The aim is the thickness of a film with (11-20) faces at which ZnTe (wurtzite) has a minimum direct gap of 2.995 eV, within 0.040 eV. Runs with HSE06 in VASP are used to find it. The crystal structures were relaxed beforehand with PBE. Runs are available only at 4.4, 6.5, 8.7 and 10.9 Å.

The search starts at 10.9 Å, which gives 2.691 eV. Run one, at the end of the available range, fell short of the target. This left settings on a single side only. The next choice was 8.7 Å, with a result of 2.858 eV. Continuing in the same direction, the next run at 6.5 Å gives 3.008 eV. The target of 2.995 eV is met within the tolerance, and the search is complete.